The task was to set the biaxial strain in the (0001) plane so that In3SbAsN (P3m1) had a mean nearest-neighbour distance of 2.4528 Å, within 0.0007 Å. Calculations with PET-MAD-S 1.6 in UPET answered it. The answer had to come from runs at -0.8, 0, +0.8 and +1.6 %. Those were the only settings allowed.

A first run at 0 % came out at 2.4508 Å.

The current value was too low. The next step followed from the fact that stretching a crystal usually moves its atoms apart. We chose +0.8 %. It gave 2.4541 Å.

We stopped here. The neighbours 0 % and +0.8 % gave results on either side of the target of 2.4528 Å, but both fell outside the tolerance. The closer was +0.8 %, at 2.4541 Å. Interpolating linearly between them gave roughly +0.48 %.